Our question: at what share of Te replaced by Se does the mean nearest-neighbour distance of ZnCu2GeTe4 (I-4) reach 2.438 Å, within 0.009 Å? We answer it with HSE06 calculations in the unnamed code. Runs are possible at 0, 25, 50, 75 and 100 %, and at no other setting.

The first run is at 0 %. It gives 2.597 Å. The first run sat at the edge of the available settings. Its result was too high, so every remaining candidate lies on one side. We try 50 % and get 2.470 Å. That step helped, but not enough. We take the next one in the same direction, to 75 %. It returns 2.440 Å. That meets the tolerance. No further runs are needed.